### Picking one of the films with (010) faces by its ionisation energy

We want to find, among 9 films with (010) faces, one whose ionisation energy is 6.007 eV to within 0.030 eV. Each candidate is calculated in turn with r2SCAN in GPAW.

The table below collects the mean nearest-neighbour distance for every candidate, taken from earlier calculations.

| candidate | crystal structure | film | mean nearest-neighbour distance (Å) |
|---|---|---|---|
| InCuSeS(010) | Cc | 8.0 Å | 2.34 |
| ZnSiAsP(010) | Cc | 3.9 Å | 2.25 |
| PbSO3(010) | P2_1/m | 8.0 Å | 1.73 |
| AlAgO2(010) | Pna2_1 | 10.3 Å | 1.88 |
| AlIn2As2P(010) | Imm2 | 6.2 Å | 2.52 |
| BaSnS2(010) | P2_1/c | 12.5 Å | 2.69 |
| CsGeBr2Cl(010) | Cm | 12.0 Å | 2.69 |
| AlGa2As3(010) | Imm2 | 12.1 Å | 2.44 |
| Al2GaAs3(010) | Imm2 | 12.2 Å | 2.44 |

Since earlier results for films with (010) faces show that those with a larger mean nearest-neighbour distance mostly have a lower ionisation energy, we let the mean nearest-neighbour distance guide which candidate comes next.

The search begins with ZnSiAsP(010), at 5.849 eV. Below target. A candidate with a smaller mean nearest-neighbour distance is taken: AlAgO2(010), mean nearest-neighbour distance = 1.88 Å, giving 6.015 eV. That matches the target of 6.007 eV closely enough, and this crystal is the one the search was after.